The aim was a lattice parameter b of 6.478 Å for B2PN (Pmm2), with a tolerance of 0.010 Å, reached by varying the pressure. All runs were done in VASP at the PBE+D3(BJ) level. Runs were available for 0, 0.5, 1 and 1.5 GPa, and only for these.

At 0 GPa, the starting point, the result was 6.738 Å. The result up to this point was too high, and pressure usually shortens the lattice parameters. The search accordingly moved to 0.5 GPa, where the value was 6.639 Å. The straight line through the last two points crossed the target at about 1.31 GPa. At 1.5 GPa, the nearest setting, the result was 6.479 Å. This lay close enough to 6.478 Å, and the search was ended after three runs.